### Biaxial strain in the (001) plane as a means of setting the mean nearest-neighbour distance of NbAl2Ni (I-4m2)

The aim here is to find the biaxial strain in the (001) plane for which NbAl2Ni (I-4m2) has a mean nearest-neighbour distance of 2.746 Å, within 0.006 Å, using PBEsol calculations in the unnamed plane-wave code. Runs are limited to -1.5, 0, +1.5 and +3 %, and no intermediate settings are available.

A first calculation is made at -1.5 % and gives 2.628 Å. Physically, stretching a crystal usually moves its atoms apart. As the value so far is too low, the next run was made with +1.5 %, which yields 2.708 Å.

Drawing a straight line through the two most recent points gives about +2.9 % for the target. The closest setting we can use is +3 %, and it yields 2.748 Å. The deviation from the target is now within the tolerance. In all, three runs were made.